We are looking among 8 crystals that contain oxygen for one with a maximum atomic spin moment of 3.4 μB, give or take 0.1 μB. Each candidate is calculated separately with WC in Quantum ESPRESSO. The table shows the mean nearest-neighbour distance of every candidate, taken from earlier calculations.

| candidate | structure | mean nearest-neighbour distance (Å) |
|---|---|---|
| TaRuPb2O6 | P4/mmm | 2.1200 |
| MgCd3Cu2O6 | P31m | 2.0077 |
| SrRuO3 | cubic perovskite | 2.1209 |
| FeO | rock salt | 2.1244 |
| LaRu2BiO6 | R32 | 2.0961 |
| CoO | P4_2/mmc | 1.8566 |
| TaFePb2O6 | P4/mmm | 2.1068 |
| CoO | R-3m | 2.0789 |

In earlier results for crystals that contain oxygen, the maximum atomic spin moment was mostly larger where the mean nearest-neighbour distance was larger. This tells us which candidate to try next.

For TaRuPb2O6, the first candidate, the maximum atomic spin moment is 0.6 μB. That is too low, so the next pick has a larger mean nearest-neighbour distance: FeO, at 2.1244 Å. It gives 3.4 μB. That matches the target 3.4 μB within the tolerance, so this is the crystal we wanted.